### Search over biaxial strain in its plane for a target film height of ReMo2Se3S3 (single layer)

Target: film height of ReMo2Se3S3 (single layer) equal to 3.451 Å, within 0.009 Å. The biaxial strain in its plane needed is found from PBE calculations in VASP. The available settings are limited to -2, -1, 0, +1 and +2 %.

At 0 %, 3.404 Å is obtained. Too low, but one run does not show which way to go. At -2 %, 3.501 Å is obtained.

The last two runs, joined by a straight line, put the target near -1.0 %. At -1 %, the nearest available setting, 3.451 Å is obtained. The result lies within the tolerance of the target, so the search was ended after three runs.